Which of 16 films with (110) faces has an electron affinity of 4.05 eV, within 0.20 eV? The electron affinity is computed one candidate at a time with HSE06@PBE in GPAW 26.7.0. The crystal structures used here were relaxed with r2SCAN first.

Earlier calculations give the band gap of each candidate:

```
candidate       crystal structure    film  band gap (eV)
Li2S(110)            antifluorite   6.0 Å           4.12
CsTlICl(110)                 P4mm   6.8 Å           4.11
ZrSiO4(110)              I4_1/amd   7.0 Å           6.19
Sr2HfSiO6(110)              Fm-3m   5.5 Å           3.04
SiO2(110)                  C222_1  13.2 Å           3.71
NaNO2(110)                   Imm2   9.1 Å           4.47
SnO2(110)                  rutile  10.1 Å           2.24
Na3Sb(110)                  Fm-3m  10.7 Å           0.76
NaLiSiH6(110)               F-43m   7.5 Å           2.73
CdGeP2(110)                 I-42d   4.0 Å           1.87
TaRhO4(110)                I4_1md   9.5 Å           2.18
Cs2SnCl6(110)               Fm-3m   3.7 Å           4.52
ZnTe(110)             zinc blende  12.8 Å           2.46
Na2Se(110)           antifluorite   4.8 Å           2.95
BN(110)               zinc blende  15.3 Å           4.00
RbNaF2(110)                P4/mmm  10.6 Å           6.42
```

Going by past results for films with (110) faces, those with a larger band gap mostly show a smaller electron affinity, and the candidate is chosen accordingly.

ZrSiO4(110) goes first and gives an electron affinity of 2.83 eV. As the value fell short of the target, Cs2SnCl6(110), whose band gap is smaller at 4.52 eV, was calculated next and gave 3.47 eV. A linear estimate from the last two points gives a band gap of about 3.01 eV. Sr2HfSiO6(110) (3.04 eV) is nearest and gives 2.85 eV. Sr2HfSiO6(110) breaks the rule of thumb and moves away from the target. The band gap isn't everything. As the value fell short of the target, CdGeP2(110), whose band gap is smaller at 1.87 eV, was calculated next and gave 4.16 eV. It matches 4.05 eV, which ends the search after four runs.